For MnFe2Ni9 (P4/mmm), we look for the biaxial strain in the (001) plane at which the density comes to 8.729 g/cm³ within 0.009 g/cm³. All runs use PET-OMat-S and are done in UPET. Runs can be done at -0.8, 0, +0.8 and +1.6 %, but not at any setting in between or beyond.

Our starting point is 0 %, which gives 8.659 g/cm³. The value we have is too low, and we know that stretching a crystal usually lowers its density. That points us to -0.8 %. This run gives 8.724 g/cm³. That meets the target: at -0.8 % the result is 8.724 g/cm³, after two runs in total.